This section determines the shear strain between [100] and [001] for which Al2Rh (P4/mmm) has a mean nearest-neighbour distance of 2.524 Å, with a tolerance of 0.004 Å. The calculations were done with UPET at the PET-OMat-S level. Calculations are available only at the following settings: 0, +2.25, +4.5 and +6.75 %.

At 0 %, the calculated value is 2.550 Å. The first run used a setting at one end of the range, and its result was too high. Only settings on one side of it remain, so +2.25 % is run next. It gives 2.532 Å. The result moved toward the target without reaching it, so the setting is taken further to +4.5 %, giving 2.514 Å. No setting satisfies the tolerance. The neighbouring settings +2.25 % and +4.5 % bracket the target of 2.524 Å, and of these +2.25 % comes closest, with 2.532 Å. Interpolating linearly between them places 2.524 Å at about +3.2 %.